A target band gap among crystals of space group C222

Which of 10 crystals of space group C222 has a band gap of 5.852 eV, within 0.060 eV? We calculate the band gap for one candidate at a time, using LDA in GPAW. These results rest on structures relaxed with r2SCAN, which is another method than the one used here.

Each candidate comes with a known mean atomic mass, as listed here.

```
candidate  mean atomic mass (u)
Si2CO6                       18
Al6AsP5                      33
Zr2TaGe6                     89
TiTa3Si8                     68
Ga6AsP5                      54
InBSb2                       92
Al3SbAs2                     59
Si11Sn                       36
GaInSb2                     107
In6AsP5                      77
```

For crystals of space group C222, earlier results suggest a pattern. Where the mean atomic mass is higher, the band gap is mostly smaller. We let this guide the search.

We begin with In6AsP5. Its band gap comes out as 0.189 eV. The value is below the target. We therefore choose Si2CO6, which has a lower mean atomic mass of 18 u, and obtain 5.847 eV. The result lies within the tolerance, so we have found the crystal we wanted after two runs.